# AlCoCu4Ag2 (Pmm2): finding the strain along [010] under uniaxial stress that gives a chosen volume per atom

Using PBEsol in VASP 6.6.1, I searched for the strain along [010] under uniaxial stress that brings the volume per atom of AlCoCu4Ag2 (Pmm2) to 13.052 Å³, within 0.006 Å³. The available settings are -1.5, -0.75, 0, +0.75 and +1.5 %. No runs are possible between or beyond these values.

I began with a run at 0 % and got 13.006 Å³.
The value so far is too low. Since stretching a crystal usually gives it more volume, I moved to +1.5 %, which gave 13.056 Å³.
Since this lies within the tolerance, no further runs were needed. The search took two runs in total.